The task is set for Al2CuIr (P4/mmm). At which share of Al replaced by Zn does its lattice parameter a come to 3.0537 Å, within 0.0007 Å? Calculations with CHGNet 0.3.0 in the chgnet package are used to answer this. The runs are limited to 0, 6.25, 12.5 and 25 %.

The search is started at 0 %. The result is 3.0479 Å.
Too low a value was returned by the first run. That run had been made at an extreme setting. For this reason the remaining candidates all lie on one side, and 12.5 % is taken next. The result is 3.0609 Å.
A straight line through the last two results points to about 5.6 %. The closest available setting, 6.25 %, gives 3.0538 Å.
The tolerance is met, so no further runs are needed.

The table below lists each run from the text above. The order is that in which the runs were made.

| share replaced (%) | a (Å) |
|---|---|
| 0 | 3.0479 |
| 12.5 | 3.0609 |
| 6.25 | 3.0538 |